I searched 10 crystals that contain ruthenium for a maximum lasting d-shell moment of 0.193 μB, allowing 0.010 μB either way, calculating one candidate at a time with PBEsol+DMFT in w2dynamics. The geometries were relaxed with r2SCAN in a separate step before I ran these calculations. DMFT describes the paramagnet at 600 K. Earlier calculations give the maximum instantaneous d-shell moment for all candidates. I list them below.

| candidate | structure | max. instantaneous moment of a d shell (μB) |
|---|---|---|
| Pt3Ru | Cu3Au type | 1.66 |
| RuSi | CsCl type | 1.40 |
| Ta2RuW | Heusler | 1.51 |
| PtRu | WC type | 1.63 |
| ScRuGe | P-62m | 1.46 |
| Ta2RuCN2 | Pm | 1.58 |
| GaRu | CsCl type | 1.47 |
| BaSrRu2O6 | Imm2 | 1.83 |
| IrRu | R-3m | 1.59 |
| CoNi2RuSi8 | R-3m | 1.34 |

I chose candidates using a trend from earlier results for crystals that contain ruthenium. Within this group, a larger maximum instantaneous d-shell moment is mostly accompanied by a larger maximum lasting d-shell moment. The first candidate was Pt3Ru. Its maximum lasting d-shell moment came out as 0.396 μB. Since the result was too high, the next candidate needed a smaller maximum instantaneous d-shell moment. I chose Ta2RuCN2, with 1.58 μB, and got 0.186 μB. This crystal is the one I was looking for, so the search ends here.